To find the share of Na replaced by Li at which Na6CdBr8 (Fm-3m) has a Young's modulus of 29.60 GPa (within 0.60 GPa), I ran SevenNet-l3i5+D3(BJ) calculations in SevenNet. The set of possible settings is fixed: 33.3, 50, 83.3 and 100 %.

Starting at 50 %, the result is 33.08 GPa. The result lies above the target, so a second point is needed to find the direction. At 33.3 % the value is 29.99 GPa. That is within the tolerance, so the search stops here.